Among 9 films with (010) faces, one is sought with an ionisation energy of 5.0 eV, within 0.2 eV. Since each ionisation energy must be calculated with r2SCAN+D3(BJ)-ATM in the unnamed code, the candidates are taken one by one. Earlier calculations give the mean nearest-neighbour distance for each candidate, as shown below.

```
candidate        crystal structure                     film  mean nearest-neighbour distance (Å)
TaNO(010)                   P2_1/c                   10.1 Å                                1.976
YNbO4(010)                    C2/c                   16.4 Å                                1.935
NbVO5(010)                      Cm                    9.2 Å                                1.734
SrCa4O5(010)                  C2/m                    6.8 Å                                2.245
HfSiO4(010)                   Cmmm                    6.5 Å                                1.814
Y2ScInN4(010)                 C2/m                    8.4 Å                                2.218
ScIn2Cu3O6(010)               C2/m                    4.9 Å                                1.873
Na5LiC6(010)                  Imm2                   12.1 Å                                1.870
ZnHg2Te3(010)                    –  13 Å, Te at the surface                                2.679
```

Among films with (010) faces, a larger mean nearest-neighbour distance has mostly been found together with a lower ionisation energy in earlier results. The search makes use of this.

The calculation for HfSiO4(010), the first candidate, yields 7.6 eV. The result exceeds the target. The next candidate therefore has a larger mean nearest-neighbour distance: SrCa4O5(010) (2.245 Å), which gives 3.7 eV. This is too low, so a crystal with a smaller mean nearest-neighbour distance is chosen next: TaNO(010), with a mean nearest-neighbour distance of 1.976 Å. It gives 3.2 eV. For TaNO(010), the value moved away from the target, contrary to the rule of thumb. Evidently the mean nearest-neighbour distance does not decide the outcome alone, and the search goes on. Since the value lies below the target, Na5LiC6(010) follows, with its smaller mean nearest-neighbour distance of 1.870 Å. It yields 4.9 eV. Since this is within the tolerance, this crystal is the one that was looked for.